Task: pick out, from 9 crystals of space group Imm2, one with a formation energy of −0.290 eV/atom (within 0.020 eV/atom). The formation energy comes from r2SCAN runs in the unnamed code, one crystal per run.

The table shows the mean nearest-neighbour distance for every candidate, taken from earlier calculations.

```
candidate   mean nearest-neighbour distance (Å)
K4HfCS6                                   2.384
Al2In3P5                                  2.426
GeAs2Te2S2                                2.459
Zn4CdTeSe4                                2.503
V3Ir4W                                    2.507
Zn3TeSeS                                  2.446
Al2In3As5                                 2.513
GaIn4As5                                  2.569
Al2In3Sb5                                 2.724
```

For crystals of space group Imm2, earlier results link mean nearest-neighbour distance and formation energy. Where the mean nearest-neighbour distance is larger, the formation energy is mostly higher too. That steers the search.

We begin with GeAs2Te2S2. It gives 0.051 eV/atom.

The result is above the target. We move to K4HfCS6, with a smaller mean nearest-neighbour distance of 2.384 Å. Its result is −1.139 eV/atom.

Drawing a straight line through the last two results suggests a mean nearest-neighbour distance of about 2.438 Å. Next is Zn3TeSeS, which comes nearest with 2.446 Å. It returns −0.760 eV/atom.

Consider where the search has led. The rule we followed, together with the results, puts the mean nearest-neighbour distance of the wanted crystal between 2.446 Å and 2.459 Å. We have no untried candidate in that range, so the search stops. Of all the results, that of GeAs2Te2S2 came nearest, at 0.051 eV/atom.